Here we ask which of 10 films that contain gallium comes within 0.030 J/m² of a surface energy of 0.557 J/m². Calculations with SevenNet-l3i5 in SevenNet 0.13.0 are run for one candidate after another.

Here are the values of mean nearest-neighbour distance for the candidates, known from earlier calculations.

| candidate | crystal structure | film | mean nearest-neighbour distance (Å) |
|---|---|---|---|
| GaCuSe2(110) | I-42d | 7.9 Å | 2.39 |
| AgGaS2(110) | I-42d | 18.0 Å | 2.35 |
| MnGaGe(100) | P4/nmm | 5.9 Å | 2.54 |
| Al2Ga3Sb4P(100) | Imm2 | 4.2 Å | 2.55 |
| Al2Ga2GeO8(001) | C2/m | 15.2 Å | 1.84 |
| GaIn4As5(11-20) | R3m | 4.2 Å | 2.59 |
| Al4GaSb5(100) | Imm2 | 8.7 Å | 2.66 |
| Al2Ga3As2P3(100) | Imm2 | 3.9 Å | 2.34 |
| AlGaO3(001) | C2/m | 11.1 Å | 1.80 |
| AlGa4P5(100) | Imm2 | 3.9 Å | 2.31 |

We can use what earlier results tell us about films that contain gallium. In these, the ones with a larger mean nearest-neighbour distance mostly have a lower surface energy, and this steers the search.

1. We begin with Al2Ga2GeO8(001), which gives 1.213 J/m².
2. We are too high, which points to a crystal with a larger mean nearest-neighbour distance. With 2.39 Å, GaCuSe2(110) fits, and it gives 0.352 J/m².
3. From a straight line through the previous two results, the target should sit at a mean nearest-neighbour distance near 2.26 Å. The best match left is AlGa4P5(100), whose mean nearest-neighbour distance is 2.31 Å, and it gives 0.617 J/m².
4. Joining the last two results with a straight line points to a mean nearest-neighbour distance of about 2.33 Å. Among the remaining crystals, Al2Ga3As2P3(100) is closest with 2.34 Å. It yields 0.576 J/m².

So this crystal is the one we were searching for, and we can stop here.